# Finding a crystal with a wanted band gap among crystals with the zinc-blende structure

Goal of this workflow: among 12 crystals with the zinc-blende structure, find one whose band gap is within 0.050 eV of 0.495 eV. The candidates are calculated one at a time in FLEUR MaX-R8.1 at the LDA level. The structures used here were relaxed beforehand with PBE.

For every candidate the mean atomic mass is known in advance, as shown here.

| candidate | mean atomic mass (u) |
|---|---|
| InBi | 161.9 |
| SiC | 20.0 |
| ZnTe | 96.5 |
| AgCl | 71.7 |
| AlP | 29.0 |
| GaSb | 95.7 |
| TiGe | 60.2 |
| InSb | 118.3 |
| GaAs | 72.3 |
| BP | 20.9 |
| CdO | 64.2 |
| InAs | 94.9 |

In earlier results for crystals with the zinc-blende structure, the band gap was mostly smaller where the mean atomic mass was higher. We use that to pick the next candidate.

For InSb, the first candidate, we get 0.000 eV. We need to go up, so we try GaAs, whose mean atomic mass of 72.3 u is lower. The calculation gives 0.000 eV. Since we fell short, the next choice is AlP, with a lower mean atomic mass of 29.0 u. Its result is 1.491 eV. The last two results, joined by a straight line, point to a mean atomic mass near 57.9 u. Running TiGe, whose mean atomic mass of 60.2 u is the nearest among those left, gives 0.208 eV. This is where the search stops. Judging by the results and the guiding rule, a matching crystal would have a mean atomic mass somewhere between 29.0 u and 60.2 u. Among the candidates not yet tried, none lies there. The closest result so far is 0.208 eV, for TiGe.